### GaBSbP (P3m1): finding the strain along [0001] under uniaxial stress that gives a chosen band gap

Which strain along [0001] under uniaxial stress brings the band gap of GaBSbP (P3m1) to 1.200 eV, within 0.010 eV? Calculations with HSE06@PBE, carried out in GPAW 26.7.0, settle this. Before these calculations, the structures were relaxed with PBEsol. Runs are possible at -4.5, -3, -1.5 and 0 % and at no other setting.

Starting at 0 %, we obtain 1.258 eV.

With the first run at the edge of the range and its value too high, one side of the range is closed. The next run is at -1.5 %. Its value is 1.207 eV.

This meets the target of 1.200 eV within the tolerance. The search stops after two runs.